A minimum direct gap of 3.19 eV, to within 0.08 eV, is sought among 11 crystals that contain potassium. One candidate at a time is calculated with RPBE in Quantum ESPRESSO 7.5. Structural relaxation was carried out in advance with PBE. Each candidate is listed with its mean atomic mass, which is known beforehand.

```
candidate,mean atomic mass (u)
KYTi2O6 (P4/mmm),32
KLaTi2O6 (Amm2),37
KAgO (I4/mmm),54
KScTi2O6 (Amm2),28
KNbO3 (R3m),36
KTi2BiO6 (Amm2),44
KYTi2O6 (Amm2),32
K2MgSnF6 (C2/m),34
K2PtF6 (P-3m1),43
K4ZnP2 (R-3m),41
K3SbTe4 (R3c),94
```

Among crystals that contain potassium, those with a higher mean atomic mass have mostly been found to have a smaller minimum direct gap. The choice is guided accordingly.

1. The search is begun with KLaTi2O6, for which 2.57 eV is obtained.
2. As the value lies below the target, KScTi2O6 is selected, having a lower mean atomic mass of 28 u. It gives 3.18 eV.

The crystal looked for is thus identified, its result matching the target of 3.19 eV.